# Which pressure brings SrZrO3 (P4mm) to the wanted mean nearest-neighbour distance?

The task is to find the pressure that brings the mean nearest-neighbour distance of SrZrO3 (P4mm) to 2.1752 Å, within 0.0008 Å. Calculations with PET-OMat-S in UPET answer it. At present the workflow accepts just the settings 0, 3, 6 and 9 GPa.

The first result is 2.1848 Å, at 0 GPa. The last run leaves the value too high. It is known that pressure usually brings the atoms closer together. Accordingly, the next run takes 6 GPa, giving 2.1757 Å. The result matches 2.1752 Å within the tolerance, and the search stops after two runs.